We seek the pressure at which ScAl3N4 (Pm-3m) has a band gap of 2.00 eV, within 0.01 eV. The answer comes from PBE calculations in VASP 6.6.1. We can compute results at 0, 4, 8 and 12 GPa, and at no other setting.

First, a run at 0 GPa. It gives 2.09 eV. The search started from an extreme setting. That run gave a value that was too high. All remaining settings therefore lie on one side. The next choice was 4 GPa, which gave 2.06 eV. The last two runs suggest, on a straight line, about 12.0 GPa. So the next run is at 12 GPa, the nearest setting. It gives 2.00 eV. This matches the target within the tolerance, so the search ends after three runs.